Using LDA in GPAW 26.7.0, we search for the biaxial strain in the (0001) plane at which the minimum direct gap of WSe2 (P6_3/mmc) equals 1.38 eV within 0.02 eV. The available settings are limited to 0, +1, +2 and +3 %.

Run 1 at 0 % gives 1.62 eV. Result of the first run: too high, at the end of the range of settings. The search therefore continues on the one remaining side, with +1 %, which gives 1.49 eV.

The last two runs, joined by a straight line, point to about +1.8 %. The nearest setting available is +2 %, which gives 1.37 eV. The result meets the target of 1.38 eV within tolerance, and the search is complete.